Searching among films with (0001) faces that contain silicon for a target work function

I searched 12 films with (0001) faces that contain silicon for one with a work function of 4.207 eV, allowing 0.030 eV either way. The work function of each candidate came from a separate PBEsol calculation in Quantum ESPRESSO. We already have the mean nearest-neighbour distance of each candidate from previous calculations. They are:

```json
[
  {"candidate": "TaSi2(0001)", "crystal structure": "P6_222", "film": "6.6 Å", "mean nearest-neighbour distance (Å)": 2.59},
  {"candidate": "Mo6SiSn(0001)", "crystal structure": "–", "film": "9 Å, Si at the surface", "mean nearest-neighbour distance (Å)": 2.64},
  {"candidate": "Zr6SiCN2(0001)", "crystal structure": "–", "film": "10 Å, Si at the surface", "mean nearest-neighbour distance (Å)": 2.27},
  {"candidate": "MoSi2(0001)", "crystal structure": "P6_222", "film": "10.9 Å", "mean nearest-neighbour distance (Å)": 2.49},
  {"candidate": "WSi2(0001)", "crystal structure": "P6_222", "film": "8.8 Å", "mean nearest-neighbour distance (Å)": 2.49},
  {"candidate": "CoRh2Si2(0001)", "crystal structure": "–", "film": "10 Å, Co at the surface", "mean nearest-neighbour distance (Å)": 2.35},
  {"candidate": "NiRh2Si2(0001)", "crystal structure": "–", "film": "10 Å, Ni at the surface", "mean nearest-neighbour distance (Å)": 2.35},
  {"candidate": "VSi2(0001)", "crystal structure": "P6_422", "film": "8.4 Å", "mean nearest-neighbour distance (Å)": 2.46},
  {"candidate": "Co3Si(0001)", "crystal structure": "P6_3/mmc", "film": "5.9 Å", "mean nearest-neighbour distance (Å)": 2.41},
  {"candidate": "NbSi2(0001)", "crystal structure": "P6_222", "film": "6.6 Å", "mean nearest-neighbour distance (Å)": 2.58},
  {"candidate": "Rh3Si2(0001)", "crystal structure": "–", "film": "10 Å, Rh at the surface", "mean nearest-neighbour distance (Å)": 2.39},
  {"candidate": "PtRh2Si2(0001)", "crystal structure": "–", "film": "10 Å, Pt at the surface", "mean nearest-neighbour distance (Å)": 2.38}
]
```

For films with (0001) faces that contain silicon, earlier results suggest a trend: the mean nearest-neighbour distance and the work function tend to move in opposite directions, so those with a larger mean nearest-neighbour distance mostly have a smaller work function. This guides which one to pick.

For the first run I took CoRh2Si2(0001), and the result is 4.561 eV. The result is above the target. I therefore moved to a crystal with a larger mean nearest-neighbour distance, namely VSi2(0001) (2.46 Å), which gives 4.196 eV. With 4.196 eV, VSi2(0001) is close enough to 4.207 eV. That makes two runs altogether.